This search looks for a crystal with a transverse speed of sound of 2.662 km/s, within 0.050 km/s, among 12 crystals that contain platinum. Each candidate in turn gets a MACE-MPA-0 calculation in MACE. The following table lists the volume per atom for each candidate, taken from earlier calculations.

| candidate | volume per atom (Å³) |
|---|---|
| InCuPt (half-Heusler) | 18.215 |
| Co2NiPtSi8 (C2/m) | 13.864 |
| MnNi6Pt (Pmm2) | 11.847 |
| Co3PdPt2 (P3m1) | 13.678 |
| Pd2Pt3 (C2/m) | 15.496 |
| Co21Pt2B6 (Fm-3m) | 10.081 |
| Al6PtRu5 (C2/m) | 13.643 |
| MnCo6Pt (Fm-3m) | 11.855 |
| NiPd2PtGe4 (Pm) | 15.871 |
| ZrPtSi2 (Pmn2_1) | 15.720 |
| NiPt3Si4 (I4mm) | 13.819 |
| MnFeNiPt (P4mm) | 13.490 |

Earlier results for crystals that contain platinum show that those with a larger volume per atom mostly have a lower transverse speed of sound. This guides the choice of the next candidate. First, we calculate Co21Pt2B6 and obtain 3.102 km/s. Since the value is too high, the next choice is MnNi6Pt, with a larger volume per atom of 11.847 Å³. The calculation returns 2.703 km/s. That identifies the crystal in question, which ends the search after two runs.